**Finding a crystal with a chosen work function among films with (110) faces that contain copper**

Target: work function of 4.295 eV ± 0.030 eV among 15 films with (110) faces that contain copper. Candidates are calculated one by one with PBEsol in VASP 6.6.1. Known mean nearest-neighbour distances of the candidates, from earlier calculations:

| candidate | crystal structure | film | mean nearest-neighbour distance (Å) |
|---|---|---|---|
| ZnNi2Cu(110) | Heusler | 4.0 Å | 2.4044 |
| Al2CuIr(110) | Cmme | 8.6 Å | 2.5029 |
| NiCu(110) | CsCl type | 9.8 Å | 2.3956 |
| AlCuPtIr(110) | – | 8 Å, Pt at the surface | 2.4758 |
| Cu(110) | fcc | 7.5 Å | 2.4598 |
| LuInCu2(110) | Heusler | 6.8 Å | 2.7344 |
| CoNi2Cu(110) | Pmm2 | 6.0 Å | 2.4138 |
| TiAlCoCu(110) | P4mm | 5.9 Å | 2.4276 |
| AlCu(110) | P4/mmm | 18.0 Å | 2.5619 |
| Ti2CuAu(110) | P4mm | 6.8 Å | 2.5960 |
| Al7Cu(110) | Pmmm | 4.6 Å | 2.7208 |
| AlCu2Ir(110) | – | 8 Å, Ir at the surface | 2.5095 |
| Fe3Ni5Cu2(110) | – | 9 Å, Cu at the surface | 2.4331 |
| Ni2CuPt(110) | – | 8 Å, Cu at the surface | 2.4711 |
| AlCuRu(110) | half-Heusler | 7.9 Å | 2.4254 |

Earlier results for films with (110) faces that contain copper show that those with a larger mean nearest-neighbour distance mostly have a smaller work function. This guides the choice of the next candidate.

1. Starting with AlCuPtIr(110): 5.239 eV.
2. Above target. Next is LuInCu2(110), with a larger mean nearest-neighbour distance of 2.7344 Å: 3.964 eV.
3. Too low. Ti2CuAu(110), whose mean nearest-neighbour distance is 2.5960 Å, is smaller in mean nearest-neighbour distance and gives 4.438 eV.
4. To bring the value down, Al7Cu(110) is chosen for its larger mean nearest-neighbour distance (2.7208 Å). Result: 4.278 eV.

This crystal matches the target within the tolerance, which ends the search after four runs.